### Finding the crystal among crystals of three elements with the wanted minimum direct gap

Among 16 crystals of three elements, we are looking for a minimum direct gap of 4.34 eV, within 0.20 eV, calculating one candidate after another with optB86b-vdW in VASP. For the geometry, we relied on structures relaxed earlier with PBEsol.

The table gives the known mean atomic mass of each candidate.

```
candidate          mean atomic mass (u)
BaZrO3 (P6_3/mmc)                 55.31
Ru2SiGe (P2_1)                    75.71
Si2Ge3Sn (I-4m2)                  65.46
Pb5TeSe4 (C2/m)                  147.95
CsPbBr3 (Pnma)                   115.96
ZrHfO4 (Pmmn)                     55.62
ZrHfO4 (P2_1/c)                   55.62
ScInN2 (I4_1/amd)                 46.95
Zn2CdO3 (Imm2)                    48.53
Cs4PCl (P-6m2)                    99.68
BeWO4 (F-43m)                     42.81
BeSnP2 (I-42d)                    47.42
ScGaO3 (R-3)                      32.54
ScInO3 (C2/m)                     41.55
Pb4Se3S (Pmmm)                   137.22
Hg3Pb2Te5 (I-4m2)                165.42
```

Previous calculations on crystals of three elements show a pattern: where the mean atomic mass is higher, the minimum direct gap is mostly smaller. This steers our choice. We began with Hg3Pb2Te5, whose minimum direct gap comes out at 0.49 eV. That is too low, so we moved to a crystal with a lower mean atomic mass: Ru2SiGe, at 75.71 u. It gives 0.28 eV. With Ru2SiGe, the value went the wrong way. So the mean atomic mass is only part of the picture, and we continue. Since we fell short, the next candidate is ScGaO3, whose mean atomic mass is lower at 32.54 u. It comes out at 4.43 eV. That matches the target of 4.34 eV, so this crystal is our answer and the search is done.